## TaCu (R-3m): setting the work function by changing the thickness of a film with (11-20) faces

The target is a work function of 3.574 eV for TaCu (R-3m), with a tolerance of 0.004 eV. The thickness of a film with (11-20) faces is varied, and each setting is calculated with PBEsol in SIESTA 5.4.2. Only the values 5.5, 6.9, 8.3 and 9.7 Å can be sampled in the calculations.

The search begins at 5.5 Å, which gives 3.486 eV. Run one used the outermost setting, and the value came out too low. The remaining settings are all on one side. The search moved to 8.3 Å. This run gave 3.525 eV. The last step went the right way but not far enough. The next run is at 9.7 Å, further on, and gives 3.571 eV. The result is within the tolerance, so the search stops. In total we made three runs.